At which share of Cd replaced by Mg does CdO (rock salt) reach a volume per atom of 10.69 Å³, within 0.20 Å³? This is answered with PBEsol calculations in VASP. Only the settings 0, 25, 50, 75 and 100 % are available for calculation.

The first run, at 50 %, gives 11.59 Å³.

The value lies too high. To find which way to go, the next run is at 0 %, and it gives 13.04 Å³.

A linear estimate gives about 81 %. The nearest setting that can be used is 75 %. It gives 10.62 Å³.

The deviation from 10.69 Å³ is within the tolerance. In total, the search took three runs.